# Search among crystals of space group P31m by elastic constant C13

Calculations with PET-OMat-S in UPET, done for one candidate at a time, are used to find which of 13 crystals of space group P31m has an elastic constant C13 of 81.21 GPa, within 3.00 GPa. From earlier calculations, the mean nearest-neighbour distance of every candidate is already known, as listed below.

| candidate | mean nearest-neighbour distance (Å) |
|---|---|
| ScIn5N6 | 2.1541 |
| Al5GaP2N4 | 1.9847 |
| Si5Sn | 2.3995 |
| Ta2WMo3C3N3 | 2.1732 |
| Al3Ga3As2PN3 | 2.0692 |
| Zn3Hg3TeSe3S2 | 2.5030 |
| Ga3InSb2N6 | 2.0342 |
| Sc3Al2InN6 | 1.9930 |
| Al5GaN6 | 1.9063 |
| Al3GaB2Sb6 | 2.4703 |
| Ga6AsN5 | 2.0174 |
| Ga3InBi2N6 | 2.0648 |
| Al2In3BN6 | 1.8317 |

For crystals of space group P31m, earlier results point to a trend: a larger mean nearest-neighbour distance mostly comes with a lower elastic constant C13. The choice of candidates follows it.

A first calculation, for Al5GaN6, yields an elastic constant C13 of 87.59 GPa. For Sc3Al2InN6, chosen for its larger mean nearest-neighbour distance of 1.9930 Å after a result that was too high, the calculation gives 111.64 GPa. With Sc3Al2InN6, the result moved away from the target, so factors other than the mean nearest-neighbour distance play a part. The search goes on. With the value above the target, ScIn5N6 is tried next for its larger mean nearest-neighbour distance of 2.1541 Å. The result is 79.94 GPa. With this crystal found, the search is complete after three runs.